Find the strain along [111] under uniaxial stress at which IrSb3 (Im-3) has a density of 9.302 g/cm³, within 0.006 g/cm³. The runs use PBEsol in VASP 6.6.1. Runs are possible only at -1.6, -0.8, 0, +0.8 and +1.6 %.

The first run, at 0 %, gives 9.272 g/cm³. With the value too low and given that stretching a crystal usually lowers its density, the search moves to -1.6 %. Result: 9.335 g/cm³. The last two runs, joined by a straight line, meet the target at about -0.76 %. At -0.8 %, the nearest setting, the result is 9.304 g/cm³. The result meets the target 9.302 g/cm³ within the tolerance, so no further run is needed.